The question is which biaxial strain in its plane brings the film height of SnSb2Te4 (single layer) to 11.141 Å, with a tolerance of 0.010 Å. It is answered with PET-OMat-S calculations in UPET 0.3.1. No runs can be made at settings other than -0.8, 0, +0.8 and +1.6 %.

A first run at 0 % yields 11.041 Å. The value is too low. A single run gives no direction, so a second run follows at +0.8 %, giving 10.942 Å. Fitting a straight line to the last two results puts the target near −0.81 %. The run is made at −0.8 %, the nearest available setting, giving 11.135 Å. This is within the tolerance, and the search ends here.